**Identifying a crystal with a prescribed elastic constant C11 among crystals of two elements**

Which of 10 crystals of two elements has an elastic constant C11 of 178 GPa, within a tolerance of 10 GPa? To answer this, the elastic constant C11 of individual candidates is calculated in turn with PET-OMAD-S in UPET 0.3.1. The volume per atom of each candidate is known from earlier calculations and is listed in the following table.

| candidate | structure | volume per atom (Å³) |
|---|---|---|
| Al2Pt | antifluorite | 17.07 |
| VN | rock salt | 8.43 |
| Si2B13 | R-3m | 9.00 |
| SiSn2 | I4_1/amd | 22.90 |
| MoN | WC type | 9.89 |
| MoN2 | P6_3/mmc | 9.30 |
| Mg3In2 | R-3m | 22.96 |
| Be5Pt | F-43m | 8.75 |
| WPb2 | P6_222 | 21.73 |
| V2Mo | cubic Laves | 13.78 |

As earlier results for crystals of two elements show, those with a larger volume per atom mostly have a lower elastic constant C11, and this relationship informs the order in which candidates are examined.

The search begins with Si2B13, for which the calculation gives 348 GPa.

Since the result exceeds the target, the next candidate is chosen with a larger volume per atom. This is V2Mo, with a volume per atom of 13.78 Å³, and its calculation yields 311 GPa.

To lower the result, a candidate with a larger volume per atom is selected, namely Al2Pt (17.07 Å³). It yields 181 GPa.

This crystal is therefore the one that was sought, and the search ends after three runs.